### The electron affinity of films with (010) faces that contain sulfur and the search for a specified value

Which of 13 films with (010) faces that contain sulfur has an electron affinity of 4.15 eV, to within 0.07 eV? To answer this, candidates are calculated one after another with PBE in VASP. The band gap of each candidate is known from earlier calculations and is listed below.

\begin{tabular}{lrrr}
\hline
candidate & crystal structure & film & band gap (eV) \\
\hline
InCuSeS(010) & Cc & 12.2 Å & 0.486 \\
BiSI(010) & Pnma & 6.2 Å & 1.596 \\
Cd3TeSeS(010) & Cm & 6.6 Å & 1.533 \\
Ge5Te3SeS(010) & Cm & 8.2 Å & 0.849 \\
Zn6Se5S(010) & Cm & 12.1 Å & 1.736 \\
Mg2TeS(010) & Cm & 10.8 Å & 2.296 \\
Zn3HgS4(010) & Cm & 5.9 Å & 2.083 \\
Zn5Te2SeS2(010) & Imm2 & 8.2 Å & 1.418 \\
K2TaAgS4(010) & Fddd & 6.8 Å & 2.376 \\
GeSnS2(010) & Cm & 7.9 Å & 1.058 \\
ZnBe3TeSe2S(010) & Cm & 3.8 Å & 1.778 \\
La2S2O(010) & Pnma & 8.2 Å & 2.299 \\
La4S5O(010) & Cm & 6.4 Å & 2.115 \\
\hline
\end{tabular}

For films with (010) faces that contain sulfur, earlier results indicate that the electron affinity is mostly smaller where the band gap is larger. This trend is used to choose the next candidate. For GeSnS2(010), the first candidate, the electron affinity comes out as 3.71 eV. The value is below the target. A smaller band gap is therefore sought, and Ge5Te3SeS(010) (0.849 eV) is calculated next, giving 4.03 eV. This is too low, so a crystal with a smaller band gap is taken next. The choice is InCuSeS(010), with a band gap of 0.486 eV, and it gives 4.53 eV. The screening stops here without a result. Taken together, the computed values and the selection rule indicate a band gap between 0.486 eV and 0.849 eV for the wanted crystal, and none of the candidates still untried lies in that range. The value closest to the target of 4.15 eV was 4.03 eV, obtained for Ge5Te3SeS(010).